### Matching a target mean nearest-neighbour distance within crystals that contain europium

We ask which of 9 crystals that contain europium has a mean nearest-neighbour distance of 2.591 Å, within 0.040 Å, and calculate the mean nearest-neighbour distance one candidate at a time with PBEsol in the unnamed plane-wave code.

The known mean atomic mass of all candidates appears in the table below.

| candidate | structure | mean atomic mass (u) |
|---|---|---|
| EuGaO3 | C2/m | 53.94 |
| EuGa3Pt | I4mm | 111.24 |
| EuIn2Bi2 | P-3m1 | 159.91 |
| LiEuHfWO6 | F-43m | 61.72 |
| KEuHfNbO6 | P4/nmm | 55.84 |
| EuSi3 | Cu3Au type | 59.05 |
| EuAl3Pt | I4mm | 85.60 |
| EuC6 | P6_3/mmc | 32.00 |
| EuFe2As2 | I4/mmm | 82.70 |

The choice follows a trend in earlier results for crystals that contain europium: a higher mean atomic mass usually comes with a larger mean nearest-neighbour distance.

EuGaO3 comes first and gives 1.975 Å. Too low. The next candidate, EuAl3Pt, has a higher mean atomic mass (85.60 u) and yields 2.605 Å. That matches the target of 2.591 Å, and the search stops after two runs.